Screening point defects in crystals that contain carbon for a target change in volume per atom

Using MACE-MPA-0 in MACE, we calculate the change in volume per atom of 11 point defects in crystals that contain carbon one by one until we find a change in volume per atom of 1.205 % within 0.100 %. From earlier calculations we have the following values of distance to the site's neighbours for the candidates.

| candidate | crystal structure | defect | mean distance to neighbours (Å) |
|---|---|---|---|
| Ti3NbCN3 | R3m | Mn-doped, cell of 32 atoms | 2.1741 |
| TaSiC2 | R3m | P-doped, cell of 28 atoms | 1.8510 |
| Nb5C2N3 | P-6m2 | 5% Ti | 2.2463 |
| HfTa2NbC4 | Cmmm | 25% Zr | 2.3156 |
| Si4Ge3C | P-43m | B-doped, cell of 32 atoms | 2.0074 |
| TaVC2 | R-3m | 14.3% W | 2.1524 |
| Ti8CN3 | Cmmm | O-doped, cell of 24 atoms | 2.1004 |
| HfTiCO | R3m | Zr-doped, cell of 28 atoms | 2.2933 |
| Si3GeC2 | I-4m2 | Bi-doped, cell of 30 atoms | 2.3011 |
| HfSi7C8 | Pm | 12.5% N | 1.9739 |
| Zr4Ta3VC4N4 | P3m1 | Mo-doped, cell of 32 atoms | 2.2091 |

Among point defects in crystals that contain carbon, a larger distance to the site's neighbours has so far mostly gone with a larger change in volume per atom. This guides the choice of the next candidate.

For P-doped TaSiC2, the first crystal we calculate, the change in volume per atom is -0.720 %. As the value falls short of the target, the next candidate is chosen with a larger distance to the site's neighbours. This is HfSi7C8 with 12.5% N (1.9739 Å), which yields -1.062 %. For HfSi7C8 with 12.5% N the rule of thumb fails, since its result lies further from the target. Other factors besides the distance to the site's neighbours matter, and the search continues. As the value falls short of the target, the next candidate is chosen with a larger distance to the site's neighbours. This is TaVC2 with 14.3% W (2.1524 Å), which yields 1.143 %. This crystal matches the target of 1.205 %, and the search ends after three runs.